**The band gap across crystals that contain silicon and the crystal closest to a target**

The task: find, among 12 crystals that contain silicon, a crystal whose band gap is 6.354 eV within 0.300 eV. We run HSE06 in the unnamed plane-wave code, one candidate at a time. Before these calculations, the structures had been relaxed with r2SCAN.

Here is the mean atomic mass of every candidate, which we know beforehand.

```
candidate          mean atomic mass (u)
SiGe3O8 (Pmmm)                     31.2
TiNb2Si2 (P4/mbm)                  58.0
ZrNiSi4 (R-3m)                     43.7
MgCu2SiS4 (I-42m)                  38.5
Si3Ge4Sn (R3m)                     61.7
Sc2SiGeO7 (Cm)                     27.5
SiO2 (P4_12_12)                    20.0
HfMoSi (Ima2)                     100.8
TaWSi2Ge2 (Cmmm)                   94.4
Zr2SiGeO8 (I-4m2)                  34.3
SiO2 (P3_221)                      20.0
AgSiBO4 (I-4)                      30.1
```

We can use what is known for crystals that contain silicon. In earlier results, those with a higher mean atomic mass mostly had a smaller band gap, so that is how we pick.

The first calculation, for AgSiBO4, gives a band gap of 4.448 eV. That is too low, so the next pick has a lower mean atomic mass: SiO2 (P3_221), at 20.0 u. It gives 7.784 eV. Drawing a line through the last two points, the target sits near a mean atomic mass of 24.3 u. Sc2SiGeO7 comes closest with 27.5 u and gives 6.469 eV. That matches the target 6.354 eV within the tolerance, so this is the crystal we wanted.